The question is which biaxial strain in the (001) plane brings the band gap of ZnCd2WN4 (Pc) to 1.422 eV within 0.006 eV. I calculate this with PBEsol in VASP 6.6.1. My calculations cover -1.5, -0.75, 0, +0.75 and +1.5 % and nothing else.

My first run is at 0 % and yields 1.452 eV.

The value is too high. With only one run the direction is unknown, so I try -1.5 % next, which gives 1.505 eV.

A straight line through the last two runs reaches the target at about +0.85 %. The nearest available setting is +0.75 %, which gives 1.419 eV.

With this, the search is done. The result is within the tolerance, and it took three runs.

The table below lists all runs described above, in the order I made them.

```
strain (%)  band gap (eV)
0                   1.452
-1.5                1.505
0.75                1.419
```